Finding a set volume per atom among crystals of space group Pnma

This search covers 13 crystals of space group Pnma. The target volume per atom is 15.244 Å³, within 0.200 Å³. Candidates are calculated one after the other with SevenNet-l3i5 in SevenNet. Each candidate's mean atomic mass is already available:

\begin{tabular}{lr}
\hline
candidate & mean atomic mass (u) \\
\hline
VSeO5 & 30.0 \\
CuAsO & 51.5 \\
FeP & 43.4 \\
NaMgF3 & 20.9 \\
IrSi & 110.2 \\
WSbO5 & 55.1 \\
RhGe & 87.8 \\
PdSi & 67.3 \\
SrSnO3 & 50.9 \\
CuAsTe & 88.7 \\
YCrO3 & 37.8 \\
Pt2Si & 139.4 \\
LaBO3 & 39.5 \\
\hline
\end{tabular}

For crystals of space group Pnma, earlier results link mean atomic mass and volume per atom. A higher mean atomic mass mostly comes with a larger volume per atom. The choice below follows this.

LaBO3 is calculated first. The volume per atom is 12.628 Å³.

The result is too low. Next is a crystal with a higher mean atomic mass: PdSi, with 67.3 u. It gives 15.141 Å³.

This crystal meets the target. The search is complete.